## The band gap of crystals that contain magnesium compared with a target value

Which of 13 crystals that contain magnesium has a band gap of 1.7 eV, within 0.1 eV? The band gap is calculated with LDA in CP2K, one candidate at a time. All structures were first relaxed with PBE. Only then were the listed properties calculated, with a different method.

Before the search begins, the mean atomic mass is already available for every candidate, as shown below.

```json
[
  {"candidate": "Mg7MnAs4 (P-42m)", "mean atomic mass (u)": 44},
  {"candidate": "MgCr2O4 (spinel)", "mean atomic mass (u)": 27},
  {"candidate": "MgFeO2 (R-3m)", "mean atomic mass (u)": 28},
  {"candidate": "Mg2SiSnN4 (Pm)", "mean atomic mass (u)": 31},
  {"candidate": "MgSnN2 (R3m)", "mean atomic mass (u)": 43},
  {"candidate": "Mg3Zn4CdO8 (Pm)", "mean atomic mass (u)": 36},
  {"candidate": "MgZnO2 (Cm)", "mean atomic mass (u)": 30},
  {"candidate": "MgZn2CdO4 (Pm)", "mean atomic mass (u)": 41},
  {"candidate": "Mg2SiGeN4 (Pc)", "mean atomic mass (u)": 26},
  {"candidate": "K2MgCrF6 (I4/mmm)", "mean atomic mass (u)": 27},
  {"candidate": "Mg7CdO8 (P2/m)", "mean atomic mass (u)": 26},
  {"candidate": "Mg4ZnO5 (R-3m)", "mean atomic mass (u)": 24},
  {"candidate": "MgZnAl4O8 (F-43m)", "mean atomic mass (u)": 23}
]
```

For crystals that contain magnesium, previous results suggest a simple guide: where the mean atomic mass is higher, the band gap is mostly smaller. The candidates are picked with this in mind.

The first calculation, for Mg7CdO8, gives a band gap of 2.7 eV. Since the result lies above the target, we turn to a crystal with a higher mean atomic mass. This is MgZnO2, at 30 u, and it gives 1.7 eV. This is close enough to 1.7 eV, so this crystal is the answer to the search.